At which share of Te replaced by Se does the formation energy of FeTe2 (Pnnm) reach -0.1973 eV/atom, to within 0.0070 eV/atom? Calculations with PET-OMat-S in UPET are used to find out. Only the settings 0, 25, 50, 75 and 100 % are available for calculation.

At 100 %, the starting point, the result is -0.3608 eV/atom. With the first run already at an end of the range and its value too low, there was just one direction left to go. Moving that way to 75 % gave -0.2909 eV/atom.

A straight line through the last two runs reaches the target at about 42 %. The nearest available setting is 50 %, which gives -0.2505 eV/atom. The last two points, joined by a straight line, reach the target at about 17 %. The closest available setting, 25 %, gives -0.2017 eV/atom. The value lies inside the tolerance, so the search finishes with four runs.